# Locating the biaxial strain in the (001) plane at which Hf2TaNbC4 (C2/m) attains a target volume per atom

At which biaxial strain in the (001) plane does Hf2TaNbC4 (C2/m) attain a volume per atom of 11.2 Å³ (tolerance 0.1 Å³)? This is addressed with r2SCAN calculations performed in VASP. Calculations are available only at the following settings: -3, -1.5, 0, +1.5 and +3 %.

The first setting, -1.5 %, yields 11.5 Å³. It is known that stretching a crystal usually gives it more volume. As the value so far is too high, the search moves to -3 %, which gives 11.2 Å³. As this is within tolerance of the target value, no further runs are needed.